# Dependence of the minimum direct gap of V2O5 (single layer) on strain along a shortest lattice vector under uniaxial stress

The question is at which strain along a shortest lattice vector under uniaxial stress the minimum direct gap of V2O5 (single layer) comes to 2.29 eV to within 0.01 eV. It is answered by calculations with PBE in VASP 6.6.1. Calculations can be carried out at the following settings only: -1.5, 0, +1.5 and +3 %.

An initial run at 0 % returns 2.34 eV. With the result above the target and only one point available, a probe at +3 % follows and yields 2.29 eV. The value is within the tolerance, which ends the search after two runs.